## The search for a given ionisation energy among films with (010) faces

The aim is to identify which of 11 films with (010) faces has an ionisation energy of 7.562 eV, to within 0.100 eV. The ionisation energy is calculated with HSE06 in VASP, one candidate at a time. The calculations were performed on crystal structures that had first been relaxed with r2SCAN. The following table lists the band gap of the candidates, taken from earlier calculations.

```
candidate        crystal structure    film  band gap (eV)
GaIn2Sb3(010)                 Imm2  13.5 Å            0.9
FeAsSe(010)                 P2_1/c   8.7 Å            0.3
PbTe(010)                NiAs type  15.5 Å            0.8
V2O5(010)                     Pmmn  17.5 Å            2.4
CdSb(010)                     Pbca   8.3 Å            1.2
V2CdO6(010)                   C2/m   7.2 Å            4.3
Al2GaInSb4(010)                 Cm   8.8 Å            1.3
Ge2Sb2Te5(010)                  Cm  12.0 Å            0.8
Ca2Ge(010)                    Pnma   9.6 Å            0.4
In3SbP2(010)                  Imm2  19.3 Å            1.0
GeSnSb2Te5(010)                 Cm  12.4 Å            0.9
```

For films with (010) faces, previous results suggest that the band gap and the ionisation energy tend to rise together: those with a larger band gap mostly have a higher ionisation energy. This serves as a guide in the present search. The search begins with Ge2Sb2Te5(010), for which the calculation gives 4.783 eV. The result is below the target, which points to a crystal with a larger band gap. For V2O5(010), with a band gap of 2.4 eV, the value obtained is 7.620 eV. As this value is within the tolerance of the target, the search is concluded, and this crystal is the one sought.